I want the biaxial strain in the (100) plane at which IrWO6 (P4/mmm) has an in-plane stress of −2.3 GPa, to within 0.4 GPa. To find it, I run PBE calculations in VASP 6.6.1. I can only carry out calculations at -1, -0.5, +0.5 and +1 % and at no other setting.

Starting at +0.5 %, I get 1.9 GPa.
The result is too high. I know that more stretching needs more tensile stress, so the next setting is −0.5 %. It gives −2.0 GPa.
With this I have met the target of −2.3 GPa after two runs.